Finding the share of Te replaced by Se at which FeTe2 (Pnnm) reaches a target volume per atom

For FeTe2 (Pnnm), a volume per atom of 17.8 Å³ is wanted, within 0.2 Å³. The share of Te replaced by Se that gives it is found from r2SCAN calculations in the unnamed code. The runs are limited to 0, 25, 50, 75 and 100 %.

The first run is made at 0 %. It gives 21.2 Å³. Too high a value was returned by the first run. That run had been made at an extreme setting. For this reason the remaining candidates all lie on one side, and 25 % is taken next. The result is 20.1 Å³. The target is placed at about 77 % by a straight line through the last two runs. The run at 75 %, the nearest setting, gives 17.7 Å³. The result is close enough to 17.8 Å³, and the search is complete.